**Tuning the change in volume per atom of K2ZrWO6 (P4/mmm) by pressure**

This search determines the pressure that gives K2ZrWO6 (P4/mmm) a change in volume per atom of -5.088 % within 0.200 %. Each run is a PBE calculation in SIESTA 5.4.2. No runs can be made at settings other than 3, 6, 9 and 12 GPa.

The first run, at 12 GPa, gives -6.528 %. Starting from an extreme setting gave a value that is too low. That leaves settings on one side only, and the next run, with 9 GPa, gives -5.099 %. This is within the tolerance, and the search ends here.